For TiMo (P2_1/m), I searched for the thickness of a film with (001) faces that brings the mean nearest-neighbour distance to 2.594 Å ± 0.008 Å. All runs used PBE in VASP 6.6.1. The available settings are limited to 5.1, 10.1, 15.2 and 20.2 Å, and I have no runs at any other value.

Starting point: 10.1 Å, result 2.568 Å. The value is below the target. To find the direction, I tried 5.1 Å, which gave 2.433 Å.

Wrong direction. The run at 15.2 Å, on the other side, gave 2.589 Å. The result lies within the tolerance of the target, so no further runs are needed.

The table below lists all runs described above in the order in which I made them.

| thickness (Å) | mean nearest-neighbour distance (Å) |
|---|---|
| 10.1 | 2.568 |
| 5.1 | 2.433 |
| 15.2 | 2.589 |